Which of the crystals of space group Ama2 has the wanted formation energy?

Which of 11 crystals of space group Ama2 has a formation energy of -0.1662 eV/atom, to within 0.0200 eV/atom? We calculate the formation energy for one candidate at a time, using MACE-MPA-0 in MACE.

The table below lists, for each candidate, the mean nearest-neighbour distance obtained in earlier calculations.

| candidate | mean nearest-neighbour distance (Å) |
|---|---|
| ZnAg2SnS4 | 2.42 |
| Al4Sb2AsP | 2.46 |
| CdCu2GeTe4 | 2.62 |
| GaCd2AgO4 | 2.02 |
| Zn2GaAgS4 | 2.34 |
| ZnCu2GeTe4 | 2.61 |
| Ta2NbSb | 2.72 |
| CdCu2GeS4 | 2.30 |
| Ag2GePbSe4 | 2.55 |
| MgAg2GeSe4 | 2.50 |
| GaInAg2Te4 | 2.73 |

Earlier results give a useful hint here. For crystals of space group Ama2, a larger mean nearest-neighbour distance mostly goes together with a higher formation energy, so we can use the mean nearest-neighbour distance of each candidate to guide the choice.

First we calculate ZnCu2GeTe4 and obtain a formation energy of -0.2122 eV/atom.

This is too low, so we turn to a crystal with a larger mean nearest-neighbour distance: CdCu2GeTe4, whose mean nearest-neighbour distance is 2.62 Å. It gives -0.1585 eV/atom.

We have therefore found the crystal we were looking for, after two runs in total.